The question is which of 13 crystals that contain cadmium has a density of 5.9 g/cm³, within 0.1 g/cm³. The density is calculated with r2SCAN in the unnamed code, one candidate at a time.

Already known for every crystal is the mean atomic mass, given in the table below.

```
candidate      structure  mean atomic mass (u)
Zn2CdHgS4            R3m                 71.50
YNbCd2O6           Fm-3m                 50.26
CdSnS2            P4/mmm                 73.81
Zn5Cd2Te6S           R3m                 96.38
Al3GaCd4As4S4        R3m                 64.26
CdPbSeS           P4/mmm                107.66
ZnCdIN               R3m                 79.67
CdNiO2              P3m1                 50.78
CaMg2ZnCd2O6          Cm                 39.57
LiCdAuSn           F-43m                108.76
Cd4Ni             I4/mmm                101.67
ZnCdHgS3            Imm2                 79.09
Cd2Pb2Te3Se         P3m1                137.62
```

To pick the next candidate, it helps that earlier results for crystals that contain cadmium show the density mostly rising with the mean atomic mass: a higher mean atomic mass tends to mean a higher density. The first candidate is ZnCdIN, and its density comes out as 7.0 g/cm³. To bring the value down, CdNiO2 is next, as its mean atomic mass is lower (50.78 u). The result is 6.2 g/cm³. Based on a straight line through the previous two results, a mean atomic mass of about 39.95 u should do it. That makes CaMg2ZnCd2O6 (39.57 u) the best choice left, and it gives 4.7 g/cm³. From a linear estimate, the target should be near a mean atomic mass of 48.54 u. Among the remaining crystals, YNbCd2O6 (50.26 u) is closest and gives 5.9 g/cm³. YNbCd2O6 meets the target with 5.9 g/cm³, after four runs.